# Crystals with the zinc-blende structure: matching a target volume per atom

Target: a volume per atom of 35.05 Å³, within 0.90 Å³. The candidates are 15 crystals with the zinc-blende structure. Their volume per atom is calculated one by one with PBEsol in Quantum ESPRESSO.

For all candidates, the mean atomic mass is known in advance. The values follow.

| candidate | mean atomic mass (u) |
|---|---|
| MoN | 54.98 |
| ZnS | 48.72 |
| CsCl | 84.18 |
| GePb | 139.91 |
| TiSi | 37.98 |
| RuN | 57.54 |
| AgSe | 93.42 |
| SnC | 65.36 |
| MgSe | 51.64 |
| GeC | 42.32 |
| GaAs | 72.32 |
| SiC | 20.05 |
| NbGe | 82.77 |
| InSb | 118.29 |
| CsF | 75.95 |

Among crystals with the zinc-blende structure, a higher mean atomic mass mostly goes with a larger volume per atom. Earlier results show this. The choice of candidate follows from it. First candidate: MgSe. The calculation gives 26.15 Å³. Too low. The next pick is CsF, whose mean atomic mass is higher, at 75.95 u. The result is 34.20 Å³. It matches the target of 35.05 Å³. The search stops after two runs.